Finding a crystal with a given lattice parameter c among crystals of space group Amm2

The task is to find, among 8 crystals of space group Amm2, one with a lattice parameter c of 9.640 Å to within 0.090 Å. I run PBEsol+D3 in GPAW for one candidate after another.

The table below lists the mean atomic mass of each candidate, which is already known.

<table>
<tr><th>candidate</th><th>mean atomic mass (u)</th></tr>
<tr><td>Al2Ga2AsP3</td><td>45</td></tr>
<tr><td>AlB3N4</td><td>14</td></tr>
<tr><td>Al4Sb3As</td><td>69</td></tr>
<tr><td>AlB3Sb4</td><td>68</td></tr>
<tr><td>AlB3P4</td><td>23</td></tr>
<tr><td>AlB3As4</td><td>45</td></tr>
<tr><td>SiGe6Pb</td><td>84</td></tr>
<tr><td>Ga4Sb3As</td><td>90</td></tr>
</table>

In earlier results for crystals of space group Amm2, the lattice parameter c was mostly larger when the mean atomic mass was higher. This guides the search.

I start with AlB3N4, which gives 7.710 Å.

Since this falls short, the next candidate should have a higher mean atomic mass. I choose Al2Ga2AsP3, at 45 u, and get 10.987 Å.

From the last two results, a linear estimate puts the target at a mean atomic mass of about 32 u. Among the remaining crystals, AlB3P4 is closest with 23 u. It gives 9.651 Å.

This crystal meets the target, and I end the search.